Biaxial strain in the (110) plane as a control parameter for the density of LiAg (CsCl type)

The density of LiAg (CsCl type) was calculated with the unnamed plane-wave code at the r2SCAN level for several values of the biaxial strain in the (110) plane, until a value of 6.212 g/cm³ was reached within 0.009 g/cm³. The search is limited to the values -1, 0, +1 and +2 %, at which calculations can be performed.

At +1 %, a value of 6.097 g/cm³ was obtained. The value obtained so far was too low. Since stretching a crystal usually lowers its density, the search moved to 0 %, which gave 6.152 g/cm³.

From a straight line through the two most recent points, the target is expected at about −1.1 %. The run at −1 %, the nearest available setting, yielded 6.215 g/cm³. This is within the tolerance, and the search was therefore ended.